At which strain along [100] under uniaxial stress does Si3Ge3Sn2 (Cm) reach a transverse strain of 0.3 %, within 0.1 %? GFN1-xTB calculations in tblite answer this. The search is restricted to the settings -2.4, -1.2, +1.2 and +2.4 %.

The run at +1.2 % comes out at -0.3 %. The current value is too low. As a crystal that is stretched in one direction usually shrinks across it, -1.2 % is the setting to try next. It gives 0.3 %. This matches 0.3 % within the tolerance. The search ends after two runs.